**Matching a wanted volume per atom within crystals of space group Pm: a computational search**

This search covers 11 crystals of space group Pm and targets a volume per atom of 28.1 Å³ within 0.7 Å³. The volume per atom is calculated for each candidate in turn, with MACE-MPA-0 in MACE. The candidates and their known mean atomic mass are as follows.

| candidate | mean atomic mass (u) |
|---|---|
| MgHg5Se3S3 | 113 |
| Nb3Pd4WSi4 | 83 |
| Co2PdPtSi4 | 66 |
| Mg3CdCu4O8 | 35 |
| Si5GeSb8 | 85 |
| Sc2Ga3InN6 | 41 |
| Ni8Si7Ge | 46 |
| HfTiNi2Si4 | 57 |
| TaNbV2O10 | 38 |
| Mg3ZnSn2O8 | 36 |
| ScAl4Ga2InO12 | 30 |

In earlier results for crystals of space group Pm, candidates with a higher mean atomic mass were mostly those with a larger volume per atom. This informs which one we try next.

Nb3Pd4WSi4 comes first, and its volume per atom is 14.7 Å³. The value is too low, and MgHg5Se3S3, having a higher mean atomic mass of 113 u, is therefore examined. It gives 28.4 Å³. This crystal fits the search, and no further candidates need to be checked.